# Screening of crystals that contain molybdenum for density

This memo describes a search among 13 crystals that contain molybdenum for one with a density of 6.57 g/cm³, within 0.30 g/cm³. Candidates are calculated one by one with MACE-MPA-0 in MACE.

Known values of the mean atomic mass for the candidates are as follows.

```
candidate      structure  mean atomic mass (u)
CoIrMo2             P3m1                110.76
WMoO6             P4/mmm                 46.97
NbMoN2              Pmma                 54.22
Au4Mo               I4/m                176.77
Mo3Sb2              R-3m                106.27
Ti2Nb2MoC5          R-3m                 43.76
Na2ZrMoO6             R3                 32.91
TaCo4Mo            F-43m                 85.44
PdMo3         Cu3Au type                 98.57
WMoSi3Ge            P4mm                 72.78
KTl2MoF6           Fm-3m                 65.78
IrMoSi      half-Heusler                105.42
Mo10Si3Ge3          Fmm2                 78.85
```

Within crystals that contain molybdenum, earlier results show a higher density for most of those with a higher mean atomic mass. This serves as a guide in choosing among the candidates.

The first candidate is Mo3Sb2, whose density comes out as 9.19 g/cm³. Since the result exceeds the target, the next candidate should have a lower mean atomic mass. This is Mo10Si3Ge3 (78.85 u), which gives 8.98 g/cm³. The result lies above the target, so NbMoN2 is taken next because of its lower mean atomic mass of 54.22 u. It gives 8.57 g/cm³. To lower the result, the next crystal has a lower mean atomic mass: Ti2Nb2MoC5, at 43.76 u. Its calculation gives 6.77 g/cm³. This is the crystal that was sought, and the search ends.